The aim is to find the strain along [1-100] under uniaxial stress at which the minimum direct gap of BN (P6_3/mmc) reaches 3.435 eV, to within 0.008 eV. Calculations with rev-vdW-DF2 in VASP are used for this. Only the following settings can be calculated: 0, +1.2, +2.4 and +3.6 %.

The search starts at +1.2 %, which gives 3.476 eV. This is too high, and one run does not show which way to move, so a second run is made at +2.4 %. It gives 3.433 eV. The search ends at +2.4 %: 3.433 eV, within tolerance, after two runs.